Calculations with PET-MAD-S 1.6 in UPET were used to find at which share of Cu replaced by Ag the lattice parameter a of CuSbS2 (Pnma) came to 6.1828 Å, within 0.0100 Å. Runs were possible only at 0, 25, 50, 75 and 100 %.

The first calculation was done at 100 % and gave 6.2909 Å. The value from the first run, made at the edge of the available settings, was too high. This left settings on one side only. 75 % came next and gave 6.2226 Å. From the last two runs, a linear estimate placed the target near 60 %. The closest setting that could be used was 50 %, where the value was 6.1884 Å. The result matched the target of 6.1828 Å within the tolerance, and no further runs were made.